**Screening crystals that contain aluminium for a chosen band gap**

Our task is to find, among 12 crystals that contain aluminium, a crystal whose band gap equals 3.388 eV within 0.200 eV. Calculations with PBEsol in Quantum ESPRESSO are carried out for one candidate at a time. It should be mentioned that the crystal structures had been relaxed with PBE before these values were calculated. We have at our disposal the mean atomic mass of each candidate, listed in the table below.

| candidate | mean atomic mass (u) |
|---|---|
| Al2O3 (R-3) | 20.4 |
| Al2NiRu (P4/mmm) | 53.4 |
| AlAg (WC type) | 67.4 |
| Sc4Al2GaInO12 (R3) | 30.5 |
| Al3GaIn2N6 (P31m) | 38.7 |
| YAl3N4 (Cm) | 28.2 |
| SrZrAl2O6 (Imm2) | 32.9 |
| Al3InO6 (R3) | 29.2 |
| YScAl2O6 (P-3m1) | 28.4 |
| AlNO4 (I-4) | 17.5 |
| AlGaInP3 (Imm2) | 50.7 |
| BaHfAl2O6 (P4/mmm) | 46.6 |

Since earlier results for crystals that contain aluminium show that a higher mean atomic mass mostly accompanies a smaller band gap, we let the mean atomic mass guide the choice.

The first calculation, for AlAg, yields a band gap of 0.000 eV. Since the value is too low, the next candidate should have a lower mean atomic mass. We choose Al3GaIn2N6 (38.7 u), which gives 1.352 eV. The value lies below the target, which points to a crystal with a lower mean atomic mass. For Al2O3, with 20.4 u, the result is 5.554 eV. Joining the last two results by a straight line, we expect the target at a mean atomic mass of roughly 29.8 u. Among the candidates left, Al3InO6 (29.2 u) is nearest, and its result is 3.411 eV. This crystal is therefore the one sought, and the search ends here.